At which thickness of a film with (110) faces does SnSeS (Imma) have an electron affinity of 5.00 eV? A deviation of up to 0.04 eV is accepted. The search uses revPBE+D3(BJ) calculations run in SIESTA 5.4.2. Before these calculations, all structures were relaxed with PBEsol. Calculations can be performed at 5.3, 8, 10.6 and 13.3 Å and at no other setting.

The first run is made at 13.3 Å. It gives 5.11 eV. The first run used a setting at one end of the range. Its result was too high. Only settings on one side now remain. The next run uses 8 Å. It gives 4.86 eV. The results at 8 Å and 13.3 Å enclose the target. So 10.6 Å, which lies between them, is tried next. It gives 5.02 eV. This value is within the tolerance around the target of 5.00 eV. The search is complete after three runs.